I ask at which strain along [11-20] under uniaxial stress the density of ZrVC2 (R-3m) reaches 6.390 g/cm³, within 0.006 g/cm³, and answer this with PBE calculations in VASP 6.6.1. Only the settings -3.6, -2.4, -1.2 and 0 % could be computed, so the answer has to be chosen from among them.

At 0 %, the first calculation yields 6.306 g/cm³. At this point my result was too low. It is known that stretching a crystal usually lowers its density, so the next setting I chose was −1.2 %, and it yielded 6.348 g/cm³. A straight line through the last two runs reaches the target at about −2.4 %. The nearest available setting is −2.4 %, which gives 6.391 g/cm³. This is close enough to 6.390 g/cm³ to meet the tolerance, and I stopped there.